For K5ICl4 (R-3m), I searched for the pressure that gives a band gap of 4.2 eV within 0.1 eV, using calculations with vdW-DF-cx in SIESTA 5.4.2. My calculations are limited to the settings 0, 1, 2 and 4 GPa.

The first calculation was at 0 GPa, and the result was 3.8 eV. I began with the extreme setting, but the value it gave was too low. All remaining settings lay on one side of it. With 1 GPa I obtained 3.9 eV.

The straight line through the two most recent points meets the target at about 4.0 GPa, so I chose 4 GPa as the nearest possible setting. This gave 4.2 eV. That is close enough to the target of 4.2 eV, and the search ended after three runs.